Which of 13 crystals of four elements has a minimum direct gap of 3.592 eV, within 0.100 eV? We answer this by calculating one candidate at a time with PBE in Quantum ESPRESSO 7.5. The table below lists the formation energy of each candidate, known from earlier calculations.

| candidate | structure | formation energy (eV/atom) |
|---|---|---|
| Zn2CdHgS4 | P-42m | -0.5830 |
| BaTiAl2O6 | P4/mmm | -2.5128 |
| Ba2ScNbO6 | Amm2 | -3.0740 |
| V4AgBiO12 | P-1 | -2.0316 |
| AlGa2TlP4 | Pm | -0.2822 |
| AlFe2BiO6 | R3 | -1.5902 |
| Al4Ga3BN8 | Pm | -0.8788 |
| Sr3GaPO7 | P6_3mc | -2.5454 |
| SrCa2Zr3O9 | P4/mmm | -3.1281 |
| Mg8Te3Se4S | P3m1 | -1.1074 |
| La2Ti3ZnO10 | I-4m2 | -3.0044 |
| RbKZn2F6 | Fm-3m | -2.5325 |
| ZnCdHgS3 | Cm | -0.5174 |

For crystals of four elements, earlier results indicate that the minimum direct gap is mostly smaller when the formation energy is higher. The next candidate is chosen with this in mind. We start with Al4Ga3BN8 and obtain a minimum direct gap of 3.033 eV. We are below the target and go to a lower formation energy: the calculation for Mg8Te3Se4S, with a formation energy of -1.1074 eV/atom, yields 1.540 eV. Against expectation, the value for Mg8Te3Se4S moved away from the target. We keep in mind that the formation energy is only a rough guide and carry on. Since we are below the target, we move to a lower formation energy. La2Ti3ZnO10, at -3.0044 eV/atom, gives 2.338 eV. The value falls short of the target. A candidate with a lower formation energy is SrCa2Zr3O9 (-3.1281 eV/atom), and its result is 3.611 eV. This is within tolerance: SrCa2Zr3O9, with 3.611 eV (target 3.592 eV, four runs in total).